This search looks for the biaxial strain in the (001) plane that gives CdCu2GeSe4 (I-42m) a mean nearest-neighbour distance of 2.4165 Å, within 0.0010 Å. All runs use PBEsol+U in VASP 6.6.1. The available settings are -3.6, -2.4, -1.2 and 0 %. No others can be run.

Starting point: 0 %. Result: 2.4232 Å. Stretching a crystal usually moves its atoms apart. The value so far is too high. So -2.4 % is tried next. It gives 2.4089 Å. By a straight line through the last two results, the target lies near -1.1 %. -1.2 % is the closest setting available. It yields 2.4158 Å. This lies within the tolerance. The search ends.

The table below gives every run described above, in order.

\begin{tabular}{lr}
\hline
strain (\%) & mean nearest-neighbour distance (Å) \\
\hline
0 & 2.4232 \\
-2.4 & 2.4089 \\
-1.2 & 2.4158 \\
\hline
\end{tabular}